The task is to identify which of 8 crystals of space group Cmc2_1 reaches a minimum optical phonon frequency of 39 cm⁻¹ within 1 cm⁻¹. Calculations with r2SCAN+D3(BJ) in the unnamed plane-wave code treat one candidate at a time.

Earlier calculations give the volume per atom of each candidate, listed in the following table.

```
candidate  volume per atom (Å³)
In2Te3                    34.03
GaInO3                    12.32
GaInS3                    22.26
GaInSeS2                  23.33
In2O3                     12.33
In2Se3                    27.26
In2S3                     23.80
GaInTe3                   32.22
```

Among crystals of space group Cmc2_1, a larger volume per atom mostly goes with a smaller value of minimum optical phonon frequency, according to earlier results. The search makes use of this.

Starting with In2Se3, the minimum optical phonon frequency is found to be 31 cm⁻¹. Too low a value calls for a smaller volume per atom, so GaInSeS2 (23.33 Å³) follows. It gives 39 cm⁻¹. The crystal therefore meets the requirement, and no further candidate is examined.